### Finding the biaxial strain in the (0001) plane at which SiC (P6_3mc) reaches a target volume per atom

Calculations with non-SCC DFTB in DFTB+ are used to find the biaxial strain in the (0001) plane at which the volume per atom of SiC (P6_3mc) equals 10.746 Å³ to within 0.010 Å³. Within this work, runs are possible at 0, +0.5, +1 and +1.5 % and at no other settings.

A first run is made at 0 % and gives 10.546 Å³. It is known that stretching a crystal usually gives it more volume. With the present value too low, the next run therefore uses +0.5 %, which yields 10.643 Å³.

The last two runs, joined by a straight line, place the target at about +1.03 %. At +1 %, the nearest setting to that, the result is 10.742 Å³. This is within the tolerance, so the search ends here.